For Ir (fcc), the pressure giving a Grüneisen parameter of 2.407 (within 0.009) is determined by a series of PBEsol runs in VASP 6.6.1. Calculations are available for 0, 4, 8 and 12 GPa only.

The search is started at 0 GPa, which gives 2.475. Since the value at the extreme setting was already too high, the search is limited to the settings on one side. 4 GPa is tried next and gives 2.427. The setting is moved on in the same direction to 8 GPa, as the last step was too short. The result is 2.380. No setting meets the target. The neighbouring settings 4 GPa and 8 GPa give results on either side of 2.407, but neither lies within the tolerance. The closer of the two is 4 GPa, with 2.427. Linear interpolation between them reaches the target at about 5.7 GPa.